We want to find the share of Ta replaced by Nb at which Ta3N5 (Cmcm) has a lattice parameter a of 3.882 Å, within 0.001 Å. The runs are done with PBEsol, using Quantum ESPRESSO. The calculations are limited to a fixed set of settings, namely 0, 33.3, 66.7, 83.3 and 100 %, and no values in between are available.

We begin at 33.3 % and obtain 3.876 Å. The value is below the target. With a single point the direction is not yet known, so a second run follows at 0 %. It gives 3.881 Å. With this the target of 3.882 Å is reached within the tolerance, and the search ends after two runs.